Finding the biaxial strain in the (11-20) plane at which AlGaB3N5 (R3m) reaches a target density

At which biaxial strain in the (11-20) plane does the density of AlGaB3N5 (R3m) reach 4.27 g/cm³, within 0.01 g/cm³? We answer this with PBEsol calculations in VASP. The choice is limited to -1.5, -0.75, 0, +0.75 and +1.5 %. A run at a setting in between is not possible.

We start at 0 %. The result is 4.23 g/cm³. From physics we know that stretching a crystal usually lowers its density. The current value is too low, so we move to −0.75 %. The result is 4.27 g/cm³. That is within the tolerance, so the search stops here.